Which of these 11 crystals of space group I-42d has a Young's modulus of 255 GPa, within 10 GPa? We find out by calculating Young's modulus for one candidate after another with PBE in VASP. Let's start from what we have: the mean nearest-neighbour distance of every candidate, known from earlier calculations.

```
candidate  mean nearest-neighbour distance (Å)
GeSiC2                                    1.92
MgHfAs2                                   2.61
CoCl2                                     2.26
GeSe2                                     2.40
CdCl2                                     2.51
SiPbC2                                    2.01
MgSnN2                                    2.10
LiBS2                                     2.06
ZnCl2                                     2.30
ZnBeS2                                    2.18
LiInTe2                                   2.79
```

For crystals of space group I-42d, a larger mean nearest-neighbour distance has mostly gone with a lower Young's modulus in earlier results, so that's a useful guide here. The first candidate is LiInTe2, which gives 28 GPa. Too low. Next is ZnCl2, whose mean nearest-neighbour distance is smaller at 2.30 Å, and it gives 12 GPa. So ZnCl2 took us further from the target, even though mean nearest-neighbour distance said otherwise. Mean nearest-neighbour distance is only a rough guide, and the search continues. Since the result is below the target, we pick GeSiC2 with its smaller mean nearest-neighbour distance of 1.92 Å. That gives 387 GPa. A linear estimate from the last two runs points to a mean nearest-neighbour distance of around 2.05 Å. So next is LiBS2, at 2.06 Å, and the result is 99 GPa. From a straight line through the last two results, the target sits at about 1.98 Å in mean nearest-neighbour distance. Nearest of the remaining candidates is SiPbC2 (2.01 Å), which gives 259 GPa. So the search stops here: this crystal is the one, found after five runs.